We seek the biaxial strain in the (001) plane at which the in-plane stress of SiGe2SnO8 (C2/m) equals 4.0 GPa to within 0.4 GPa. The calculations use MS2 as implemented in VASP 6.6.1. Runs are limited to -1, -0.5, +0.5 and +1 %, and no intermediate settings are available.

The first run, at -1 %, gives -4.1 GPa. Physically, more stretching needs more tensile stress. As the value so far is too low, the next run was made with -0.5 %, which yields -2.0 GPa. Drawing a straight line through the two most recent points gives about +0.93 % for the target. The closest setting we can use is +1 %, and it yields 4.1 GPa. The deviation from the target is now within the tolerance. In all, three runs were made.

All runs mentioned in this section appear in the table that follows, arranged in the order of their execution.

```
strain (%),in-plane stress (GPa)
-1,-4.1
-0.5,-2.0
1,4.1
```